Choice of the biaxial strain in the (010) plane for a prescribed minimum direct gap of AlGaIn2N4 (Pm)

The target is a minimum direct gap of 0.79 eV ± 0.02 eV for AlGaIn2N4 (Pm). The biaxial strain in the (010) plane is varied and each setting is evaluated with LDA in VASP. Input structures were relaxed with PBE in a separate step. Calculations are available only at the following settings: 0, +1, +2 and +3 %.

The first setting, +3 %, yields 0.39 eV.

With the first result, obtained at the end of the range, lying below the target, the remaining candidates all lie on one side. +1 % follows and yields 0.67 eV.

From a straight line through the last two runs, the target lies at about +0.1 %. The run at 0 %, the closest available setting, gives 0.80 eV.

This lies within the tolerance, and the search ends.

The runs, in chronological order, are summarized in the following table.

```
strain (%)  minimum direct gap (eV)
3                              0.39
1                              0.67
0                              0.80
```